This search looks for the strain along [11-20] under uniaxial stress at which WMo3S8 (P-6m2) has a transverse strain of 0.14 %, within 0.03 %. Each run uses PET-OMAD-S+D3(BJ) in UPET. Runs are available only at -1.5, -0.75, +0.75 and +1.5 %.

The search starts at +0.75 %. The result is -0.15 %. So far the result is too low. Because a crystal that is stretched in one direction usually shrinks across it, the search moved to -1.5 %. That run gave 0.32 %. A straight line through the last two runs reaches the target at about -0.64 %. The nearest available setting is -0.75 %. It gives 0.16 %. This value lies close enough to the target of 0.14 %. The search is complete.